**Finding the biaxial strain in the (110) plane that gives Rb2Se (antifluorite) the wanted band gap**

At which biaxial strain in the (110) plane does the band gap of Rb2Se (antifluorite) reach 1.75 eV, within 0.01 eV? We answered this with calculations using PBE in the unnamed plane-wave code. Calculations are available only at 0, +0.8, +1.6 and +2.4 %, so the answer is limited to these settings.

We started at 0 %, which gives 1.79 eV.

With the first run at an extreme setting giving too high a value, there was only one way to go, and +1.6 % was run next, giving 1.73 eV.

The last two runs, joined by a straight line, suggest roughly +1.07 %, and the nearest setting we could use, +0.8 %, yields 1.76 eV.

That is close enough to the target, 1.75 eV, and the search stops here after three runs.